We want to find the biaxial strain in the (100) plane at which Si2GeN4 (Pm) has a density of 3.74 g/cm³, give or take 0.01 g/cm³. The runs use GFN1-xTB in tblite. The choice is limited to -2.4, -1.6, -0.8 and 0 %. Runs at other settings are not possible.

The first run, at 0 %, gives 3.71 g/cm³. The result so far is too low, and stretching a crystal usually lowers its density. On that basis the search continues with -1.6 %, which returns 3.78 g/cm³. From the last two runs, a linear estimate gives about -0.69 %. At -0.8 %, the nearest available setting, the result is 3.74 g/cm³. This is within the tolerance, so the search ends here.